### Determination of the biaxial strain in the (10-10) plane that gives ScGaIn2O6 (R3) a specified in-plane stress

Calculations with SevenNet-l3i5 in SevenNet 0.13.0 are used to find the biaxial strain in the (10-10) plane at which the in-plane stress of ScGaIn2O6 (R3) comes to -7.214 GPa, to within 0.700 GPa. Calculations are available only at -3, -1.5, +1.5 and +3 %.

At +1.5 %, the starting point, the calculation gives 3.557 GPa. Because more stretching needs more tensile stress, a value that is too high points to -1.5 % as the next setting. This run gives -3.687 GPa. A straight line through the last two runs reaches the target at about -3.0 %. The nearest available setting lies at -3 %, where the result is -7.482 GPa. The value is thus close enough to the target of -7.214 GPa, and the search concludes.